For PdTeSe (C2/m), the strain along [010] under uniaxial stress required for a volume per atom of 22.820 Å³ within 0.009 Å³ is located by successive PET-OMat-S runs in UPET. Calculations are available only at the following settings: -1.5, -0.75, 0, +0.75 and +1.5 %.

An initial run at 0 % gives 22.905 Å³. It is known that stretching a crystal usually gives it more volume. As the value so far is too high, the search moves to -1.5 %, which gives 22.816 Å³. This agrees with the target within the tolerance. The search ends after two runs. The interpolated setting for exactly 22.820 Å³ is about -1.433 %.